# A target electron affinity among films with (001) faces that contain germanium

The aim is to find which of 12 films with (001) faces that contain germanium has an electron affinity of 3.54 eV to within 0.09 eV. Candidates are taken one at a time and calculated with PBE in VASP. We took the structures as relaxed with PBEsol and did not relax them again. The table below gives the band gap for each candidate, taken from earlier calculations.

\begin{tabular}{lrrr}
\hline
candidate & crystal structure & film & band gap (eV) \\
\hline
SiGeN2O(001) & P2\_1 & 19.2 Å & 2.820 \\
SiGe(001) & C2/m & 20.1 Å, H-capped & 0.752 \\
MgGeO3(001) & C2/c & 10.2 Å & 2.460 \\
Ge2SnO6(001) & C2/c & 5.3 Å & 1.294 \\
GeTe(001) & rock salt & 10.7 Å & 0.502 \\
ZrGeO4(001) & I4\_1/a & 13.2 Å & 3.952 \\
Ge(001) & diamond & 8.5 Å, H-capped & 1.236 \\
GeSnO4(001) & – & 8 Å, O at the surface & 1.010 \\
Ge3Sn3S4O8(001) & – & 8 Å, S at the surface & 0.515 \\
Si3Ge2(001) & C2/m & 16.0 Å, H-capped & 0.812 \\
Al2Ge2O7(001) & C2/c & 4.6 Å & 3.306 \\
Al4GeO8(001) & C2/m & 7.6 Å & 1.850 \\
\hline
\end{tabular}

In films with (001) faces that contain germanium, as earlier results show, the electron affinity mostly decreases as the band gap becomes larger. This served as our guide in the search.

1. The search begins with GeTe(001). Its electron affinity is 4.12 eV.
2. Too high, so we move to a larger band gap. The candidate Ge(001) has 1.236 eV and gives 3.55 eV.

This crystal therefore meets the requirement, which completes the search after two runs.